The question is which of 15 crystals that contain tantalum has a mean nearest-neighbour distance of 1.82 Å, within 0.02 Å. The mean nearest-neighbour distance is calculated for one candidate at a time with PET-MAD-S 1.6 in UPET 0.3.1. The following table lists the candidates with their previously known mean atomic mass.

```
candidate   structure  mean atomic mass (u)
Ta3VSe10           Cm                    99
Ta2NbVO10        Amm2                    48
Ta3As5           Pmmm                   115
Hf2TaNbSi4       Pmmm                    93
Ta2SiC           Pmmn                   100
Ta5Ge3PbC3       P3m1                   114
TaC          P6_3/mmc                    96
TaGe2            Fddd                   109
ScTaSbP         P-6m2                    95
ZrTiTaN3         P3m1                    60
Ta2VW3           Cmmm                   161
TiTaNbN3         Imm2                    61
TaCo3Ru3W        P4mm                   106
TaMo3N4          P2/m                    66
TaNbCN            R3m                    75
```

In earlier results for crystals that contain tantalum, the mean nearest-neighbour distances and mean atomic masses mostly rise together: a higher mean atomic mass goes with a larger mean nearest-neighbour distance. The search draws on this.

The first calculation concerns TaC. Its mean nearest-neighbour distance comes out at 2.13 Å. This is above the target, so a crystal with a lower mean atomic mass is taken next. The choice is TaMo3N4, whose mean atomic mass is 66 u, and it gives 2.19 Å. The result for TaMo3N4 moved away from the target, contrary to the rule of thumb, which shows that the mean atomic mass is not the only factor. The search continues. Because the result lies above the target, the choice falls on a crystal with a lower mean atomic mass, namely Ta2NbVO10 (48 u). The calculated value is 1.81 Å. The result matches the target of 1.82 Å within the tolerance, so this crystal is the one sought, found after three runs.